Finding a specified minimum direct gap among crystals that contain gallium

The question is which of 13 crystals that contain gallium has a minimum direct gap of 0.770 eV, within 0.100 eV. We calculate the minimum direct gap for one candidate at a time, with r2SCAN in VASP 6.6.1. Before these calculations, all structures were relaxed with PBEsol.

Each candidate is listed below with its mean atomic mass, which is known in advance.

| candidate | structure | mean atomic mass (u) |
|---|---|---|
| AlGaInN3 | P4mm | 42.26 |
| Sc2AlGa3N6 | P3m1 | 34.18 |
| Sr3NbGaO7 | I4mm | 44.79 |
| Ga2InBiO6 | P-3m1 | 55.92 |
| AlGaSbP | Pm | 62.36 |
| Sc3Al2GaN6 | Cm | 28.55 |
| Ga2InAs3 | C222_1 | 79.84 |
| ScGaInN3 | Cm | 45.25 |
| Ga3InCu4O8 | P-3m1 | 44.14 |
| Al5GaN6 | P3m1 | 24.06 |
| Al3Ga2InN6 | P3m1 | 34.94 |
| AlGa2InO6 | Cm | 37.72 |
| ScGa2InN4 | R3m | 44.41 |

Among crystals that contain gallium, a higher mean atomic mass mostly goes with a smaller minimum direct gap, as earlier results show. We use this to choose which candidate to calculate.

The first calculation, for Ga3InCu4O8, gives 1.619 eV. The value exceeds the target. A candidate with a higher mean atomic mass is Ga2InBiO6 (55.92 u), and its result is 2.212 eV. Against expectation, the value for Ga2InBiO6 moved away from the target. We keep in mind that the mean atomic mass is only a rough guide and carry on. Since we are above the target, we move to a higher mean atomic mass. Ga2InAs3, at 79.84 u, gives 0.575 eV. We are below the target and go to a lower mean atomic mass: the calculation for AlGaSbP, with a mean atomic mass of 62.36 u, yields 0.779 eV. This value matches the target of 0.770 eV, so the crystal is the one sought, and we stop here.